From a set of 10 crystals that contain tantalum, a crystal with a longitudinal speed of sound of 6.413 km/s, within 0.050 km/s, is to be found. For this, PBEsol calculations in the unnamed code are carried out on one candidate after another. For each candidate, the mean nearest-neighbour distance has already been calculated. The values are as follows.

| candidate | structure | mean nearest-neighbour distance (Å) |
|---|---|---|
| Ta2Mo3 | R-3m | 2.7239 |
| Ti3Ta3SiGe2 | P-62m | 2.5732 |
| TaW2N3 | P-62m | 2.1901 |
| ZrTa2NbSi2 | Fmm2 | 2.6235 |
| TaAl2Rh | P4/mmm | 2.7503 |
| TaW2Mo | F-43m | 2.7480 |
| HfTa3C4 | Pm-3m | 2.2373 |
| TiTaMo4 | Cmmm | 2.6990 |
| TaNbCN | Pmm2 | 2.2289 |
| Ta2CS | R-3m | 2.2873 |

Earlier results show a trend for crystals that contain tantalum: those with a larger mean nearest-neighbour distance mostly have a lower longitudinal speed of sound. Candidates are chosen with this in mind.

For TaAl2Rh, the first candidate, the result is 5.509 km/s. The result lies below the target. Moving to a smaller mean nearest-neighbour distance, the next candidate is Ta2CS (2.2873 Å), which gives 5.403 km/s. Contrary to the rule of thumb, the calculation for Ta2CS moved the result away from the target. The mean nearest-neighbour distance is thus not all that matters, and further candidates are examined. To bring the result up, a candidate with a smaller mean nearest-neighbour distance is needed. The next calculation is for TaW2N3, with a mean nearest-neighbour distance of 2.1901 Å, and gives 6.428 km/s. With this result inside the tolerance, the search identifies this crystal as the one sought.